I sought, among 11 crystals that contain titanium, a crystal with a formation energy of -2.94 eV/atom within 0.03 eV/atom. The formation energy was computed with PBEsol in VASP, one candidate at a time.

The table below gives the mean atomic mass of every candidate, which was known before the search began.

```
candidate	mean atomic mass (u)
ZrTi2VGe4 (Pmmm)	66
Hf3Ti3Al2Ni (Amm2)	88
TiTaNb2Co4 (Amm2)	81
TiNi3Ru3Mo (P4mm)	78
TiCo2Pt2Ge (P-6m2)	105
TiPd2PtSi3Ge (Pm)	77
Zr4Ti4Ag3Au (I4mm)	90
Sc2TiInO6 (R3)	35
HfTiSi4 (Amm2)	56
HfTi3Si8 (Pmm2)	46
Ti3Cr2MoN6 (P-6)	36
```

Earlier results for crystals that contain titanium show that those with a higher mean atomic mass mostly have a higher formation energy. I use this to guide the choice of the next candidate.

A first calculation, for HfTi3Si8, gives -0.66 eV/atom.

As the value is too high, I went on to Sc2TiInO6, whose mean atomic mass of 35 u is lower. The calculation gives -2.93 eV/atom.

This is the crystal I was looking for, so the search ends here, after two runs.